### Films that contain indium screened by ionisation energy

The aim was to find which of 10 films that contain indium had an ionisation energy of 5.029 eV, within 0.020 eV. The ionisation energy was calculated for one candidate at a time with PBE in CP2K 2026.2. Relaxed structures were taken from prior PBEsol calculations. Before the search, the band gap of each candidate was already known from earlier calculations:

| candidate | crystal structure | film | band gap (eV) |
|---|---|---|---|
| GaInTe5(100) | I-4 | 11.9 Å | 1.0 |
| Al2Ga2InAs5(11-20) | R3m | 4.1 Å | 1.7 |
| NaInS2(11-20) | R-3m | 5.7 Å | 1.4 |
| GaInAs2(11-20) | R3m | 4.2 Å | 1.6 |
| ScAl2InN4(11-20) | P3m1 | 6.6 Å | 1.6 |
| Ga2InAs2P(100) | Imm2 | 6.1 Å | 0.3 |
| Li2ScInO4(100) | I-4m2 | 8.5 Å | 2.6 |
| Al2GaInN4(11-20) | P3m1 | 4.8 Å | 1.1 |
| InAlSb2(11-20) | R3m | 9.0 Å | 0.8 |
| GaInSbP(11-20) | R3m | 8.5 Å | 1.0 |

The choice of the next candidate was guided by earlier results for films that contain indium: in these, a larger band gap was mostly found together with a higher ionisation energy.

The first candidate was NaInS2(11-20), with an ionisation energy of 4.882 eV. The value fell short of the target, so the search moved to a larger band gap, taking Al2Ga2InAs5(11-20) (1.7 eV). It gave 5.325 eV. This was too high, so a crystal with a smaller band gap came next: GaInAs2(11-20), with a band gap of 1.6 eV. It gave 5.035 eV. This crystal met the target of 5.029 eV and was therefore the one sought.